This section searches 15 crystals of space group P1 that contain oxygen for a volume per atom of 9.69 Å³, within 0.80 Å³. Calculations are done individually with VASP 6.6.1, using PBE. Known values of the mean atomic mass for all candidates are given in the following table.

| candidate | mean atomic mass (u) |
|---|---|
| H11NO4 | 5.57 |
| Hf2O3 | 81.00 |
| ZrZn6In3N5O5 | 48.90 |
| AlGa3O6 | 33.21 |
| Bi3O | 160.73 |
| BO2 | 14.27 |
| Tl3BiO4 | 110.76 |
| Al2O3 | 20.39 |
| NaLaMnMoO6 | 40.88 |
| BeCdO2 | 38.36 |
| CaAl2Si6O16 | 20.74 |
| CuO | 39.77 |
| GaInO | 66.85 |
| CdSb2O4 | 59.99 |
| In2Te2O | 100.17 |

Earlier results for crystals of space group P1 that contain oxygen show that those with a higher mean atomic mass mostly have a larger volume per atom. This guides the choice of candidates. Bi3O is calculated first and gives 31.17 Å³. The result exceeds the target. The next candidate has a lower mean atomic mass: BeCdO2 (38.36 u), which gives 10.66 Å³. A linear estimate from the last two results gives a mean atomic mass of roughly 32.57 u. The closest remaining candidate is AlGa3O6 (33.21 u), with a result of 11.83 Å³. Contrary to expectation, AlGa3O6 lies further from the target. Factors other than the mean atomic mass evidently matter, and the search goes on. Since the value is above the target, CaAl2Si6O16 is chosen next for its lower mean atomic mass of 20.74 u. It yields 15.08 Å³. The result for CaAl2Si6O16 moved away from the target, contrary to the rule of thumb, so the mean atomic mass is not the only factor. The search continues. Since the value is above the target, H11NO4 is chosen next for its lower mean atomic mass of 5.57 u. It yields 9.94 Å³. The crystal therefore matches the target, and no further candidates are needed.